What strain along [0001] under uniaxial stress brings the density of HfB2 (P6/mmm) to 11.258 g/cm³? We accept anything within 0.010 g/cm³ and find it with optB88-vdW calculations in CP2K. Keep in mind that runs are possible only at -1.6, -0.8, 0, +0.8 and +1.6 %, and at no other setting.

We begin at +0.8 %, which gives 11.095 g/cm³. The result is too low. It helps to recall that stretching a crystal usually lowers its density. Following that, we try 0 %, which gives 11.150 g/cm³. The linear estimate from the last two runs is about -1.57 %. We take -1.6 %, the nearest setting we have, which gives 11.262 g/cm³. That falls within the tolerance, so we are done.